Mg5ZnO6 (C2/m): finding the share of Mg replaced by Cd that gives a chosen lattice parameter b

The target is a lattice parameter b of 3.14 Å for Mg5ZnO6 (C2/m), to within 0.01 Å. Runs with PBE in GPAW at different values of the share of Mg replaced by Cd are used to locate it. The available settings for this search are 0, 40, 60, 80 and 100 %, so the answer has to be taken from these alone.

A first calculation at 80 % gives a value of 3.25 Å. That result is too high. To see which direction lowers it, a second run is made at 60 %, giving 3.18 Å. A straight line through the last two runs reaches the target at about 49 %. The nearest available setting is 40 %, which gives 3.14 Å. Since this matches the target of 3.14 Å within the tolerance, no further runs are needed.